## Finding the pressure that gives CaTi2Pb2 (P4/nmm) a chosen mean nearest-neighbour distance

Our question: at what pressure does the mean nearest-neighbour distance of CaTi2Pb2 (P4/nmm) reach 2.856 Å, within 0.005 Å? We answer it with PBEsol calculations in VASP 6.6.1. The available settings are 0, 2, 4 and 8 GPa. No values in between can be computed here.

Our starting point is 0 GPa. There the value is 2.910 Å.

Physics tells us that pressure usually brings the atoms closer together. The value is too high, so we step to 4 GPa. The result is 2.858 Å. This is within the tolerance, and the search ends. In total we made two runs.